We searched for the shear strain between [001] and [100] that gave InAgAu2 (Pmm2) a Fermi velocity of 11.482 ×10⁵ m/s, within 0.004 ×10⁵ m/s. The calculations used PBEsol in GPAW. The answer had to come from runs at 0, +1.2, +2.4 and +3.6 %. Those were the only settings allowed.

First we tried 0 %. That gave 11.491 ×10⁵ m/s. The first run sat at the edge of the available settings, and its value came out too high. That left one side to search. +2.4 % came next and gave 11.448 ×10⁵ m/s. One result at 0 % was on one side and one at +2.4 % on the other. We ran at +1.2 %, between them, and got 11.481 ×10⁵ m/s. This was within the tolerance. The search stopped. An interpolation between the runs placed exactly 11.482 ×10⁵ m/s at about +1.08 %.